The task is to find the biaxial strain in the (001) plane that brings the mean nearest-neighbour distance of Zn2CdS3 (I-4m2) to 2.394 Å, within 0.001 Å, using PBE in VASP. Our options for the calculation are -2, -1, 0, +1 and +2 %. Any answer has to be one of these.

At 0 %, the first calculation comes out at 2.400 Å. So far the result is too high. We know that stretching a crystal usually moves its atoms apart. That points us to −2 %, which comes out at 2.387 Å. Drawing a straight line through these two points, the target falls at roughly −0.9 %. We go to −1 %, the closest setting we can use, and get 2.393 Å. Here the result is inside the tolerance, and the search is done after three runs.